Screening crystals of 5 elements for a chosen band gap

I looked among 13 crystals of 5 elements for a band gap of 3.022 eV, within 0.100 eV. The band gap was calculated for one candidate after another, with PBE in CP2K 2026.2.

Values of the volume per atom from earlier calculations are available for all candidates. They are listed here.

| candidate | volume per atom (Å³) |
|---|---|
| ZnCd3HgTe4Se (C222) | 33.9 |
| Sc2GaIn3Cu6O12 (P-31m) | 13.5 |
| ZrHfTi2Si6Ge2 (C2) | 15.8 |
| ZrTi2VSi2Ge2 (Pmmm) | 15.9 |
| Ti4Ni2WMoSi8 (Cm) | 14.4 |
| Li2ZrAlBO6 (R3m) | 13.1 |
| Sr4ZrHfSn2O12 (I4/m) | 14.1 |
| LaYTaNbO8 (P2) | 13.3 |
| BaSrZrHfO6 (I-4) | 14.6 |
| NaLaZrHfO6 (I-4) | 13.6 |
| Ba2ZrHfAg4O8 (P-1) | 18.7 |
| Cd5PbTeSe2S3 (Cm) | 30.7 |
| BaSrTiSnO6 (Pmm2) | 13.9 |

For crystals of 5 elements, earlier results indicate that a larger volume per atom mostly goes with a smaller value of band gap, and I chose the candidates with this in mind.

1. For the first candidate, Ti4Ni2WMoSi8, the band gap is 0.000 eV.
2. Since the result is too low, the next candidate has a smaller volume per atom. I chose Li2ZrAlBO6 (13.1 Å³), which gives 3.063 eV.

So this is the crystal that the search was meant to find, reached after two runs.